Search over biaxial strain in the (001) plane for the mean nearest-neighbour distance of Ba2Mn2BiSb3 (I4mm)

Target: a mean nearest-neighbour distance of 3.1096 Å for Ba2Mn2BiSb3 (I4mm), within 0.0040 Å. Setting varied: biaxial strain in the (001) plane. Method: PBE in VASP 6.6.1. Values are available at -3, -1.5, 0, +1.5 and +3 %. Other settings have no entries.

The first run, at -3 %, gives 3.0315 Å.

So far the result is too low. We know that stretching a crystal usually moves its atoms apart. This points to -1.5 %, which gives 3.0513 Å.

A straight line through the last two runs reaches the target at about +2.9 %. The nearest available setting is +3 %. It gives 3.1117 Å.

That is within the tolerance. In total the search took three runs.